We looked for the biaxial strain in the (0001) plane at which the minimum direct gap of ScInO3 (R-3) comes to 3.14 eV, give or take 0.01 eV. All runs were done with PBEsol in FLEUR MaX-R8.1. Runs exist for -1, -0.5, 0, +0.5 and +1 % and for no other settings.

The search begins at 0 %, with a result of 3.06 eV.

Too low so far. To see which way the value moves, we add a run at -1 %, which gives 3.14 eV. That result is within the tolerance, which ends the search.